Selecting from crystals that contain cobalt by density

Among 13 crystals that contain cobalt, the search looks for a density of 12.6 g/cm³, within 0.2 g/cm³. Each candidate is calculated in turn with r2SCAN in VASP. The mean atomic mass of each candidate is already known:

```
candidate             mean atomic mass (u)
MnFe2CoPt2 (P4/mmm)                    103
Al3Co2Ru (P4/mmm)                       50
Co5Ni2Si2Ge2 (P3m1)                     56
Al3CoNi (P3m1)                          40
CoPt2Si6 (P-3m1)                        69
CoNiSiGe (Pmn2_1)                       55
CoSi (rock salt)                        44
MnFe2CoNi6Pd6 (I4mm)                    76
Co3NiRuSi10 (Imm2)                      41
CoIr2Si6 (Immm)                         68
Al6CoNi (P-6m2)                         35
Al8Co (I4/mmm)                          31
CoRh (CsCl type)                        81
```

Earlier results show a pattern for crystals that contain cobalt. Those with a higher mean atomic mass mostly also have a higher density, which guides the next pick.

1. First: MnFe2CoNi6Pd6, with a density of 9.9 g/cm³.
2. That is too low, so a crystal with a higher mean atomic mass is next: MnFe2CoPt2, at 103 u. It gives 12.7 g/cm³.

This is the crystal the search was for, and no further candidate is checked.